Here the aim was a formation energy of -3.037 eV/atom, within 0.060 eV/atom, among 14 crystals that contain magnesium. Each candidate was calculated in turn at the SevenNet-0+D3(BJ) level in SevenNet. The mean atomic mass of each candidate is already known and listed below.

| candidate | structure | mean atomic mass (u) |
|---|---|---|
| MgNb2O6 | Pbcn | 34.0 |
| Mg2Zr3TiO10 | Cm | 33.1 |
| MgCdH4O4 | C2/m | 20.5 |
| MgB2F8 | P-3m1 | 18.0 |
| Mg2Sn3O5 | R3m | 48.5 |
| MgZn2Cd3O6 | C2 | 49.0 |
| MgNb2O6 | P2_1/c | 34.0 |
| MgAl2O4 | Imma | 20.3 |
| MgZnSn2O6 | R3 | 42.3 |
| Mg2SiO4 | P-3m1 | 20.1 |
| BaNa2MgP2O8 | P-3m1 | 28.4 |
| MgSnO2 | Cm | 43.8 |
| MgZnGa4O8 | F-43m | 35.5 |
| Mg4ZnHgO6 | P-3m1 | 38.3 |

Guided by earlier results for crystals that contain magnesium, candidates were chosen on the basis that a higher mean atomic mass mostly goes with a higher formation energy among them.

With MgNb2O6 (Pbcn) as the first candidate, the formation energy is -2.698 eV/atom. With the value above the target, we turned to BaNa2MgP2O8, whose mean atomic mass is lower at 28.4 u, giving -2.694 eV/atom. The result for BaNa2MgP2O8 moved away from the target, contrary to the rule of thumb, so the mean atomic mass is evidently not the only factor. The search continues. Next, MgAl2O4 was chosen for its lower mean atomic mass of 20.3 u, since the previous value was too high. It yields -3.058 eV/atom. This crystal is therefore the one sought, and the search ended after three runs.